To find the crystal among 10 crystals that contain aluminium whose minimum direct gap is 2.4 eV, within 0.1 eV, the candidates were calculated one by one with VASP at the optB86b-vdW level.

The mean nearest-neighbour distance of each candidate is already known from earlier calculations and is listed in the table below.

| candidate | structure | mean nearest-neighbour distance (Å) |
|---|---|---|
| AlInP2 | R3m | 2.417 |
| InAlN2 | P3m1 | 1.960 |
| GaAlN2 | P3m1 | 1.915 |
| AlSb | zinc blende | 2.685 |
| Ga3AlAs4 | P3m1 | 2.469 |
| AlBSbP | P3m1 | 2.167 |
| AlGa3P4 | P3m1 | 2.369 |
| Al2GaInN4 | P-42m | 1.951 |
| AlIn2N3 | I-4m2 | 2.046 |
| AlAgTe2 | I-42d | 2.679 |

Since earlier results for crystals that contain aluminium show that a larger mean nearest-neighbour distance generally comes with a smaller minimum direct gap, this was used as a guide in the search.

Starting with GaAlN2, the minimum direct gap comes out as 2.8 eV.

The value is above the target, so the search moves to a candidate with a larger mean nearest-neighbour distance. This is AlIn2N3, whose mean nearest-neighbour distance is 2.046 Å, and it gives 0.5 eV.

A linear estimate from the last two results places the target near a mean nearest-neighbour distance of 1.938 Å. Among the candidates left, Al2GaInN4 is closest at 1.951 Å, and its result is 1.9 eV.

Because none of the untried candidates has a mean nearest-neighbour distance between 1.915 Å and 1.951 Å, which is where the results and the search rule place the wanted crystal, we stopped after three runs. The closest value belonged to GaAlN2, namely 2.8 eV.